This section shows how to search a set of 9 crystals that contain nitrogen for an effective electron mass of 0.51 mₑ, within 0.01 mₑ. The effective electron mass of each candidate is calculated in turn with PBEsol in VASP 6.6.1.

The following table gives the band gap for every candidate. These values were obtained in earlier calculations.

| candidate | structure | band gap (eV) |
|---|---|---|
| Sc2AlInN4 | P3m1 | 1.720 |
| ScAlGa2In2N6 | Cm | 1.310 |
| GaInN2 | P-3m1 | 0.420 |
| Sc2AsN | P3m1 | 0.976 |
| Sc2AlGa3In2N8 | C2/m | 0.970 |
| ScAlIn2N4 | P3m1 | 0.945 |
| ScGa2InB4N8 | C2 | 2.479 |
| Zn3In2Si3N8 | Pm | 0.663 |
| AlGa3InN5 | Cm | 0.835 |

Within crystals that contain nitrogen, earlier results show that the effective electron mass is mostly larger when the band gap is larger. This observation guides the choice that follows.

For the first run we choose Zn3In2Si3N8, and obtain 0.22 mₑ. We are below the target, so we look for a larger band gap. The choice falls on ScAlGa2In2N6, with 1.310 eV, which gives 0.20 mₑ. This is a step in the wrong direction, although the rule of thumb suggested otherwise. The band gap is clearly not all that counts, as the case of ScAlGa2In2N6 shows. Since the value is too low, the next candidate should have a larger band gap. We take Sc2AlInN4 (1.720 eV) and find 0.25 mₑ. Because this is too low, the next run is for ScGa2InB4N8, a crystal with a larger band gap (2.479 eV). It yields 0.51 mₑ. This is the crystal we were looking for, and the search ends here after four runs.